Finding the share of In replaced by Ga at which the mean nearest-neighbour distance of Sc2AlIn3N6 (C2/m) is 2.1025 Å, within 0.0050 Å, took several LDA calculations in Quantum ESPRESSO, which I describe below. The settings open to us are 0, 33.3, 66.7 and 100 %, and no other values can be run.

The first run, at 33.3 %, gave 2.1141 Å.

The value was too high. A single run says nothing about the direction, so the second run went to 66.7 %, where the result was 2.0869 Å. The search ended without a match. The target of 2.1025 Å lies between the results for the neighbouring settings 33.3 % and 66.7 %, but neither comes within the tolerance. 33.3 % is the closer one, giving 2.1141 Å. Interpolating linearly between the two, the target would be reached at about 48 %.